This search concerns MnMoN2 (P-6m2): which biaxial strain in the (11-20) plane gives a mean nearest-neighbour distance of 2.089 Å, within 0.002 Å? Each run is a PBEsol calculation in the unnamed code. We can only run the calculations at -1, 0, +1 and +2 %.

Run one is at +1 %. It gives 2.079 Å.

Because stretching a crystal usually moves its atoms apart and the current value is too low, the next setting to try is +2 %. This yields 2.089 Å.

This is within the tolerance, so the search ends here.